### Screening crystals of space group P6_3/mmc for a target minimum direct gap

We sought, among 12 crystals of space group P6_3/mmc, a crystal with a minimum direct gap of 6.283 eV to within 0.200 eV. Candidates were calculated one after another with GLLB-SC using GPAW. The crystal structures had previously been relaxed with PBE.

The following table gives the known mean atomic mass of each candidate.

| candidate | mean atomic mass (u) |
|---|---|
| C | 12.01 |
| LiO | 11.47 |
| AlInO3 | 37.96 |
| Li3Bi | 57.45 |
| NaBiO2 | 65.99 |
| CaHCl | 25.51 |
| AgBiO2 | 87.21 |
| CaGa2P2 | 48.29 |
| Si | 28.09 |
| ScInO3 | 41.55 |
| GaCuO2 | 41.32 |
| CuScO2 | 35.12 |

For crystals of space group P6_3/mmc, earlier results indicate that the minimum direct gap is mostly smaller where the mean atomic mass is higher. The search made use of this relation. The calculation for NaBiO2, taken first, gives 3.346 eV. The value lies below the target. The next candidate, CuScO2, has a lower mean atomic mass of 35.12 u and gives 4.654 eV. As the result falls short of the target, we turned to a crystal with a lower mean atomic mass, namely C (12.01 u), which yields 6.198 eV. The result lies within the tolerance, and this crystal is therefore the one sought.